**Locating the strain along [11-20] under uniaxial stress at which Pb4Te3Se (R-3m) attains a given density**

Using CP2K with rev-vdW-DF2, we determine the strain along [11-20] under uniaxial stress at which the density of Pb4Te3Se (R-3m) comes to 7.91 g/cm³, allowing a tolerance of 0.01 g/cm³. Runs are limited to -3, -1.5, 0, +1.5 and +3 %, and no intermediate settings are available.

Starting at 0 %, we obtain 7.82 g/cm³. Physically, stretching a crystal usually lowers its density. As the value so far is too low, the next run was made with -1.5 %, which yields 7.86 g/cm³.

A linear estimate from the last two results places the target near -3.4 %. We therefore run at -3 %, the closest available setting, and obtain 7.91 g/cm³. The result is within the tolerance of the target value, so no further runs are needed.